## Which of the crystals that contain ruthenium has the wanted maximum atomic spin moment

Using VASP 6.6.1 with PBE+U, we calculate the maximum atomic spin moment of 14 crystals that contain ruthenium one at a time, until one reaches 4.60 μB within 0.10 μB. Before starting, it helps to recall the volume per atom of the candidates, known from earlier calculations:

```
candidate      structure  volume per atom (Å³)
Gd10Zn4Ru3Os3         R3                 22.81
Sr3FeRuO6           R-3c                 13.89
Gd3Au5Ru             R-3                 21.67
Gd2InRu           P6_3cm                 24.18
EuRu4Sb12           Im-3                 24.44
GdRuC4              Pbam                 10.91
Gd2In3Ru2           Pnma                 22.41
Eu5Al2Ru3          I2_13                 25.48
TiFeRuO5             P-1                 11.36
Eu10Au3Ru       P6_3/mmc                 33.19
Ba3MnRuO7           I4mm                 14.67
EuNi5Ru4Si4       I4/mcm                 13.84
Sr3MnRu2O9        P6_3mc                 13.00
GdPt3Ru3As4        P-6m2                 16.55
```

In earlier results for crystals that contain ruthenium, crystals whose volume per atom is larger mostly have a maximum atomic spin moment that is larger. This gives us a reasonable order in which to try the candidates. We start the search with Gd10Zn4Ru3Os3 and obtain 6.96 μB. Since the value is too high, the next candidate should have a smaller volume per atom. We take TiFeRuO5, with 11.36 Å³, which gives 3.69 μB. The last two results give a linear estimate. The target should lie at a volume per atom of about 14.55 Å³. Among those left, Ba3MnRuO7 is closest at 14.67 Å³. It yields 3.73 μB. We are below the target, and a crystal with a larger volume per atom comes next: GdPt3Ru3As4, at 16.55 Å³. Its result is 6.89 μB. At this point the search has found no crystal that fits. The wanted volume per atom should lie between 14.67 Å³ and 16.55 Å³, as the results and the guiding rule indicate, and no candidate left to try lies in that range. Across four runs, the closest value was 3.73 μB, for Ba3MnRuO7.